Among 9 crystals of space group P4mm that contain oxygen, a crystal is sought with a minimum direct gap of 3.05 eV, within a tolerance of 0.07 eV. The minimum direct gap of each candidate is calculated in turn with r2SCAN, using VASP. Previous calculations supply the following values of the formation energy for the candidates.

| candidate | formation energy (eV/atom) |
|---|---|
| CaZrO3 | -3.5120 |
| Ti2SnPbO6 | -2.5444 |
| BaTiPb2O6 | -2.2377 |
| Ti2GePbO6 | -2.4913 |
| NaTi2BiO6 | -2.6782 |
| BaTiO3 | -3.4546 |
| Ti2SiPbO6 | -2.4861 |
| MoTeO6 | -1.4866 |
| NaNbO3 | -2.7767 |

Among crystals of space group P4mm that contain oxygen, a higher formation energy has in earlier results mostly gone together with a smaller minimum direct gap. The search draws on this tendency.

1. The search begins with Ti2SnPbO6, whose minimum direct gap is calculated to be 2.37 eV.
2. To raise the result, the search moves to a lower formation energy, selecting NaNbO3 (-2.7767 eV/atom). The value obtained is 3.06 eV.

Accordingly, this is the crystal that was looked for, and no further candidates need be examined.